The aim is to find, among 9 crystals that contain phosphorus, a crystal whose refractive index is 3.112 within 0.050. We use r2SCAN+D4 in the unnamed code and calculate one candidate at a time. The table below lists the band gap of each candidate, taken from earlier calculations.

| candidate | structure | band gap (eV) |
|---|---|---|
| Al4AsP3 | Amm2 | 1.7 |
| SiBPN4 | R3 | 4.8 |
| GaP | R-3m | 1.0 |
| Al4GaAsP4 | R3m | 1.7 |
| Zn2GaPN4 | I-4 | 2.9 |
| RbPF6 | R-3 | 8.7 |
| AlGa3As2P2 | Cm | 1.7 |
| Ga2BP3 | Imm2 | 1.0 |
| Li4PH | I4_1/a | 1.6 |

Among crystals that contain phosphorus, a larger band gap has in earlier results mostly gone with a lower refractive index, and we use this to pick the next candidate.

For Al4AsP3, the first candidate, the refractive index is 2.742. The result is below the target. Next is Ga2BP3, with a smaller band gap of 1.0 eV, which gives 3.109. This crystal is the one we were looking for.